Calculations with PBE, run in ABINIT, are used to find the strain along [0001] under uniaxial stress at which Y2Te2O (P-6m2) has a uniaxial stress of -2.260 GPa to within 0.400 GPa. The choice of setting is confined to -2, -1, +1 and +2 %.

The first run, at -1 %, gives -1.622 GPa. The value so far is too high. Since more stretching needs more tensile stress, the next setting is -2 %, which gives -3.389 GPa. The target of -2.260 GPa sits between the results for -2 % and -1 %, two neighbouring settings, and neither is close enough. -1 % gives the nearer value, -1.622 GPa. A linear fit between the two suggests about -1.4 %.